**Pressure and the density of NaSr2OsS6 (Fm-3m)**

At which pressure does the density of NaSr2OsS6 (Fm-3m) reach 4.8 g/cm³, within 0.1 g/cm³? This is answered by calculations with PBEsol in Quantum ESPRESSO. For this question, the available settings are 0, 1.5, 3 and 6 GPa only.

Starting at 1.5 GPa, the calculation gives 4.5 g/cm³.

So far the value is too low. It is known that pressure raises the density. The search therefore moves to 6 GPa, with the result 4.8 g/cm³.

This is within the tolerance, so the search ends.